**Finding the pressure that gives HfNbNi2 (P4/mmm) a set Fermi velocity**

Goal: a Fermi velocity of 3.56 ×10⁵ m/s ± 0.01 ×10⁵ m/s for HfNbNi2 (P4/mmm), by varying the pressure. Calculations: LDA, Quantum ESPRESSO 7.5. All structures had been relaxed with PBEsol first. Runs can be made at 0, 3, 6 and 9 GPa only.

At 0 GPa: 3.49 ×10⁵ m/s.
With the extreme setting the value is too low, which leaves settings on one side only. 3 GPa comes next and gives 3.53 ×10⁵ m/s.
A straight line through the last two runs reaches the target near 5.3 GPa. The nearest available setting, 6 GPa, gives 3.56 ×10⁵ m/s.
This lies within the tolerance. Done after three runs.